This search asks at which biaxial strain in the (0001) plane the Fermi velocity of Co3Cu (P-6m2) reaches 2.79 ×10⁵ m/s, within 0.01 ×10⁵ m/s. PBEsol calculations in GPAW 26.7.0 answer it. The data set contains runs at -1.6, -0.8, 0, +0.8 and +1.6 % only.

At 0 %, the first calculation yields 2.74 ×10⁵ m/s. That is too low, and one run does not show which way to go, so a second run follows at −1.6 %. It gives 2.79 ×10⁵ m/s. The target, 2.79 ×10⁵ m/s, is reached within the tolerance, and the search stops.